A crystal is sought among 12 crystals that contain lead whose minimum direct gap lies within 0.10 eV of 3.37 eV. The candidates are calculated in turn with r2SCAN, run in VASP.

The table below gives the mean nearest-neighbour distance of every candidate, taken from earlier calculations.

```
candidate     structure  mean nearest-neighbour distance (Å)
Mg5PbSe3S3           Cm                                2.503
Hg2PbTe2Se         Imm2                                2.827
ZnPb4Te5           C2/m                                3.006
HfTiPb2O6           R3m                                2.064
ScTaPb2O6          Pmm2                                2.050
CdPbS2           I4/mcm                                2.732
LiAlPb2O6         P-31m                                2.012
PbHBrO             Pnma                                1.786
Pb2CBr2O3        P4/mbm                                2.029
NbAlPb2O6          Pmm2                                2.032
Cs4CdPb3Br12      Im-3m                                3.122
MoPb2O5            C2/m                                1.975
```

For crystals that contain lead, earlier results suggest that a larger mean nearest-neighbour distance usually comes with a smaller minimum direct gap, so the choice follows that trend.

The first candidate is Mg5PbSe3S3. Its minimum direct gap comes out as 2.82 eV. The result is below the target. The next candidate should have a smaller mean nearest-neighbour distance, and HfTiPb2O6 (mean nearest-neighbour distance 2.064 Å) gives 3.12 eV. A candidate with a smaller mean nearest-neighbour distance should bring the value up. The next one is LiAlPb2O6, whose mean nearest-neighbour distance is 2.012 Å, and it gives 0.37 eV. Against the rule of thumb, LiAlPb2O6 lies further from the target than the previous candidate. Factors other than the mean nearest-neighbour distance also play a part. The search continues. A candidate with a smaller mean nearest-neighbour distance should bring the value up. The next one is PbHBrO, whose mean nearest-neighbour distance is 1.786 Å, and it gives 3.64 eV. This is too high, so a crystal with a larger mean nearest-neighbour distance is taken next: MoPb2O5, with 1.975 Å. It gives 3.30 eV. This matches the target of 3.37 eV within the tolerance. The crystal sought has been found.